Sought is the biaxial strain in the (0001) plane that brings the strain normal to the plane of SiC (R3m) to -0.198 %, to within 0.020 %, as calculated with PBEsol in VASP 6.6.1. The setting must be one of -1, -0.5, +0.5 and +1 %, as no other runs are possible.

A first calculation at +0.5 % yields -0.105 %. Next step: +1 %, chosen because the value is too high and a crystal that is stretched in a plane usually gets thinner across it. This run gives -0.207 %. Since this lies within the tolerance of the target value, no further runs are needed. Exactly -0.198 % would lie near +0.956 %, interpolated between the runs.